The target is an in-plane stress of 0.6 GPa for MnPdBiSb (P3m1), with a tolerance of 0.1 GPa. The setting varied is the biaxial strain in the (0001) plane. Each run uses PET-OMat-S in UPET 0.3.1. Runs were possible only at the settings -1.5, -0.75, +0.75 and +1.5 %.

The starting point is -0.75 %. It gives -0.6 GPa.

The result so far is too low. It is known that more stretching needs more tensile stress. The next run therefore uses +0.75 %. It gives 0.6 GPa. This is close enough to the target value of 0.6 GPa. The search therefore ends.